Among 16 crystals of space group P3m1 that contain nitrogen, we search for one with a formation energy of −0.758 eV/atom, within 0.040 eV/atom, calculating each candidate in turn with MACE-MPA-0 in MACE.

The table below shows the volume per atom of every candidate, taken from earlier calculations.

<table>
<tr><th>candidate</th><th>volume per atom (Å³)</th></tr>
<tr><td>V3CrMoN5</td><td>8.918</td></tr>
<tr><td>Al5InAsN5</td><td>13.020</td></tr>
<tr><td>GaIn5As5N</td><td>26.668</td></tr>
<tr><td>AlIn3P3N</td><td>22.034</td></tr>
<tr><td>NbRuCN</td><td>11.054</td></tr>
<tr><td>Ga3AsPN</td><td>18.708</td></tr>
<tr><td>In2PN</td><td>20.605</td></tr>
<tr><td>Zr2Hf2CN3</td><td>12.244</td></tr>
<tr><td>TaVCN</td><td>10.231</td></tr>
<tr><td>ZrWN</td><td>13.834</td></tr>
<tr><td>In2AsN</td><td>21.891</td></tr>
<tr><td>TiMoN2</td><td>9.902</td></tr>
<tr><td>Cr2WMoN4</td><td>9.289</td></tr>
<tr><td>TiVCN</td><td>9.222</td></tr>
<tr><td>GaInBN3</td><td>10.920</td></tr>
<tr><td>ScBN2</td><td>9.976</td></tr>
</table>

In earlier results for crystals of space group P3m1 that contain nitrogen, candidates whose volume per atom is larger mostly have a formation energy that is higher. This guides which one the search tries.

1. GaIn5As5N goes first, with a formation energy of −0.052 eV/atom.
2. To bring the value down, we try Ga3AsPN, with a volume per atom of 18.708 Å³, which is smaller. It returns −0.199 eV/atom.
3. Too high. We turn to NbRuCN, whose volume per atom is smaller at 11.054 Å³, and obtain −0.128 eV/atom.
4. The result for NbRuCN moves away from the target, against the rule of thumb, so the volume per atom is not all that counts. The search continues. Since the value lies above the target, we choose V3CrMoN5 for its smaller volume per atom, 8.918 Å³. Its result is −0.768 eV/atom.

With that, the search finds its crystal and ends.